The task in this exercise is to find the share of W replaced by Ta that brings the mean nearest-neighbour distance of W (bcc) to 2.84 Å, to within 0.01 Å, using PBEsol as implemented in Quantum ESPRESSO. Calculations are available only at the following settings: 0, 12.5, 50, 87.5 and 100 %.

Starting at 0 %, the calculation yields 2.73 Å. Our first choice was an extreme setting, and it produced a value that is too low. Only one side of the range is left to search. Running 50 % gives 2.78 Å. Continuing in the same direction to 100 % gives 2.84 Å. That value lies close enough to the target of 2.84 Å, and the search stops after three runs.